Which of 12 crystals that contain gallium has a band gap of 1.78 eV, within 0.07 eV? Candidates were calculated one at a time using r2SCAN in the unnamed plane-wave code. Previously calculated formation energies of the candidates are listed below.

```
candidate     structure  formation energy (eV/atom)
Ga3InP4           Pm-3m                     −0.0066
Sc3Ga4InO12        C2/m                     −2.7106
AlGa3In2P6           Cm                     −0.3207
AlGa3GeSb2Te         Cm                     −0.2399
La2GaInNi8        P-6m2                     −0.2890
Ga2In2AsP3           Cm                     −0.4177
ScGa2Cu3O6         C2/m                     −1.8466
Ga3O4             Fd-3m                     −1.7658
AlGaAg2Se4          I-4                     −0.6408
Ga3CuP2S2         P-4m2                     −0.6143
GaIn2AsP2            Cm                     −0.3916
Y3GaN4            P-43m                     −1.2776
```

Among crystals that contain gallium, earlier data showed formation energy and band gap mostly moving in opposite directions: a higher formation energy usually meant a smaller band gap. Candidates were picked accordingly.

Run one was done for GaIn2AsP2 and gave 0.85 eV.

With the result too low, the search moved to a lower formation energy: Ga3O4 (−1.7658 eV/atom), which gave 0.00 eV.

The result for Ga3O4 moved away from the target, contrary to the rule of thumb, so the formation energy was not all that counted. The search continued. Since the value fell short of the target, Sc3Ga4InO12 was chosen for its lower formation energy of −2.7106 eV/atom. The result was 3.27 eV.

To bring the value down, a higher formation energy was needed. ScGa2Cu3O6, at −1.8466 eV/atom, was calculated and returned 1.77 eV.

This crystal satisfied the criterion, and the search was closed.